## Which pressure gives Ba2SrTi3O9 (Cmmm) the wanted density

Search over the pressure for Ba2SrTi3O9 (Cmmm), target density 6.140 g/cm³, tolerance 0.030 g/cm³. Method PBE, program CP2K. Available settings for the runs: 0, 5, 10 and 20 GPa. No other values can be run.

Initial setting 10 GPa. Result: 5.888 g/cm³. With the value too low, 20 GPa is taken next, since pressure raises the density. Obtained: 6.154 g/cm³. That meets the target 6.140 g/cm³ within tolerance. Search stopped after two runs. Exactly 6.140 g/cm³ would lie at about 19.47 GPa, interpolated from the runs.